The density should be 6.9 g/cm³, within 0.2 g/cm³. Candidates: 13 crystals that contain nitrogen, calculated in turn with PET-OMat-S in UPET. The table lists the mean atomic mass, known beforehand, for each candidate.

```
candidate   structure  mean atomic mass (u)
TiNbCr2N2        P4mm                 45.46
Li2HfN2         P-3m1                 44.08
Hf2Ti2NbN5        R3m                 61.57
Sc3InN4          C2/c                 38.21
Sc2Al3InN6         Cm                 30.81
Y2AsN            P3m1                 66.69
Bi3N5            Imm2                 87.12
AlGa2N3        P6_3mc                 34.74
Ti3VW2N6         Amm2                 53.86
ZrTi4N5          C2/m                 35.27
AlGa2In3N6         Cm                 49.58
TlCo3N          Pm-3m                 79.04
GaN           WC type                 41.87
```

In earlier results for crystals that contain nitrogen, mean atomic mass and density mostly rise together: a higher mean atomic mass goes with a higher density. The next candidate is chosen on that basis. First candidate: ZrTi4N5, density 5.8 g/cm³. Too low. Li2HfN2, whose mean atomic mass is 44.08 u, is higher in mean atomic mass and gives 7.3 g/cm³. Linear estimate: target near mean atomic mass 41.73 u. GaN, at 41.87 u, is closest among those left and gives 6.8 g/cm³. This crystal meets the target within the tolerance. The search stops here.